Which biaxial strain in the (0001) plane gives AlGaPN (P3m1) an in-plane stress of -6.3 GPa, to within 0.6 GPa? Calculations with r2SCAN in VASP are used to find out. Consider only -2, -1, +1 and +2 %, since runs at any other setting are not possible here.

We begin at +2 % and obtain 5.1 GPa. The current result is too high. It is known that more stretching needs more tensile stress. The search therefore moves to +1 %, which gives 2.7 GPa.

The line through the two most recent results meets the target at roughly -2.8 %. Rounded to an available setting, this is -2 %, giving -6.1 GPa. This lies within the tolerance, and the search ends.

All runs are tabulated below in the order performed.

| strain (%) | in-plane stress (GPa) |
|---|---|
| 2 | 5.1 |
| 1 | 2.7 |
| -2 | -6.1 |